**A target formation energy among crystals with the wurtzite structure**

This search covers 10 crystals with the wurtzite structure. The goal is a formation energy of −2.7846 eV/atom, within 0.0600 eV/atom. Each candidate is calculated in turn with TPSS in VASP. Each candidate has a known volume per atom from previous calculations. The table shows these values.

| candidate | volume per atom (Å³) |
|---|---|
| MoN | 11.8 |
| CdSe | 29.8 |
| ZnSe | 23.3 |
| AlN | 10.5 |
| ZnTe | 29.1 |
| InN | 16.0 |
| ZnS | 20.0 |
| VN | 10.7 |
| CdTe | 36.1 |
| BeO | 7.0 |

Among crystals with the wurtzite structure, a larger volume per atom usually goes with a higher formation energy. The search uses this to pick the next candidate.

For ZnSe, the first candidate, the formation energy is −0.6764 eV/atom. The last result is too high. A smaller volume per atom should help, so BeO (7.0 Å³) is calculated. It gives −2.8213 eV/atom. This crystal meets the target. No further candidates were checked.